# Which of the crystals of two elements has the wanted heat capacity at 300 K

Question: which of 10 crystals of two elements has a heat capacity at 300 K of 25.2 J/(K·mol of atoms), within 0.1 J/(K·mol of atoms)? The heat capacity at 300 K is calculated with PBEsol in VASP, one candidate at a time. From earlier calculations, the candidates have the following mean nearest-neighbour distances:

| candidate | structure | mean nearest-neighbour distance (Å) |
|---|---|---|
| TaRh3 | Cu3Au type | 2.7197 |
| Ni3Si | Cu3Au type | 2.4470 |
| CaSi2 | I4_1/amd | 2.5482 |
| Cu2Sb | P4/nmm | 2.5690 |
| V2Sn | I4/mmm | 2.6194 |
| LuRu | CsCl type | 2.8488 |
| PbBr2 | Pnma | 2.9763 |
| NiSi2 | fluorite | 2.3341 |
| AlRh | NiAs type | 2.5593 |
| RhRu | P-3m1 | 2.6114 |

Guide: among crystals of two elements, earlier results link a larger mean nearest-neighbour distance with a higher heat capacity at 300 K in most cases.

The first candidate is AlRh. Its heat capacity at 300 K comes out as 23.3 J/(K·mol of atoms).

Too low, so next a crystal with a larger mean nearest-neighbour distance: LuRu, at 2.8488 Å. It gives 25.2 J/(K·mol of atoms).

That is the crystal we were looking for, found after two runs.